The effective electron mass of 10 crystals of three elements is not yet known. One with 0.343 mₑ, within 0.020 mₑ, is wanted. They are calculated one at a time with PBEsol in Quantum ESPRESSO.

Earlier calculations provide the band gap of every candidate. The table shows them.

| candidate | band gap (eV) |
|---|---|
| MgPbSe2 (R-3m) | 0.646 |
| HfSiO4 (Fmmm) | 4.386 |
| Al5BN6 (R3) | 4.311 |
| HfGeO4 (P2_12_12) | 3.124 |
| NaInSe2 (R-3m) | 1.008 |
| Sc5InN6 (P2/m) | 0.455 |
| LiClO4 (Cmcm) | 5.965 |
| Ba2CdO3 (C2/c) | 2.070 |
| KAlO2 (Fd-3m) | 2.927 |
| Li7SbO6 (R3) | 3.701 |

Earlier results on crystals of three elements give a trend. Where the band gap is larger, the effective electron mass is mostly larger. The choice of candidate follows it. The first candidate is Sc5InN6. Its effective electron mass comes out at 0.254 mₑ. This is below the target. A candidate with a larger band gap is needed, and NaInSe2 (1.008 eV) is chosen. It gives 0.336 mₑ. This is the crystal sought. The search took two runs.